At which biaxial strain in the (0001) plane does the mean nearest-neighbour distance of In2O3 (R-3c) come to 2.1790 Å, within 0.0020 Å? We answer this with PBE calculations in VASP 6.6.1. Only the following settings can be computed: -2, -1, 0, +1 and +2 %.

The first run is at −1 %. It gives 2.1486 Å. The value so far is too low. We know that stretching a crystal usually moves its atoms apart. The next setting is therefore 0 %. It gives 2.1584 Å. The linear estimate from the last two runs is about +2.1 %. We run the nearest setting, +2 %. The result is 2.1797 Å. The target of 2.1790 Å is met within the tolerance. The search stops here.